The task is to find, among 14 crystals that contain strontium, one with a formation energy of −1.64 eV/atom ± 0.10 eV/atom. Candidates are calculated one by one with PBE in GPAW 26.7.0.

Earlier calculations give the volume per atom for each candidate. They are listed below.

```
candidate                  volume per atom (Å³)
Sr3Ca (Cu3Au type)                        51.64
Sr4As2O (I4/mmm)                          28.04
Sr2MnSnO6 (P-3m1)                         14.57
BaSrZrHfO6 (I-4)                          14.56
SrSn2Pb (P4/mmm)                          30.04
BaSrTiSnO6 (I-4)                          13.40
BaSrSnPbO6 (I-4)                          14.95
SrSi2 (CdI2 type)                         23.76
SrNbAsO6 (P312)                           13.96
SrNbO3 (cubic perovskite)                 13.34
SrTiGa2Pt2 (Imm2)                         20.13
Sr2HfRuO6 (I4/m)                          13.19
BaSrTi2O6 (I4mm)                          12.87
SrO (rock salt)                           17.62
```

The candidates are crystals that contain strontium. In earlier results for such crystals, a larger volume per atom mostly went with a higher formation energy. This rule guides the search.

Sr3Ca goes first and gives 0.01 eV/atom.

This is above the target. A candidate with a smaller volume per atom is needed, and Sr4As2O (28.04 Å³) is chosen. It gives −1.60 eV/atom.

This crystal is the one sought. No further candidates need checking.